Among 10 crystals that contain aluminium, the search is for one with a band gap of 0.765 eV within 0.080 eV, using PBE calculations in PySCF 2.15.1, one candidate at a time. The crystal structures had been relaxed with LDA before these calculations. Each candidate's mean atomic mass, known beforehand, appears in the table below.

| candidate | structure | mean atomic mass (u) |
|---|---|---|
| AlPb2BiO6 | P4/mmm | 74.6 |
| Al2Ru | antifluorite | 51.7 |
| Al4CuRu | Cmmm | 45.4 |
| AlGa2P3 | P3m1 | 43.2 |
| Al3InN4 | Pm-3m | 31.5 |
| NbAlPb2O6 | P4/mmm | 63.0 |
| Al3SbP2 | P3m1 | 44.1 |
| InAlSb2 | P-4m2 | 96.3 |
| Al3In2As5 | R3m | 68.5 |
| LaAlO3 | R-3c | 42.8 |

For crystals that contain aluminium, earlier results point to a link: a higher mean atomic mass usually comes with a smaller band gap. The search uses this as a guide.

1. The first candidate is LaAlO3, with a band gap of 3.933 eV.
2. This is too high, so a crystal with a higher mean atomic mass is next: InAlSb2, with 96.3 u. It gives 0.718 eV.

With this result, the crystal sought has been found.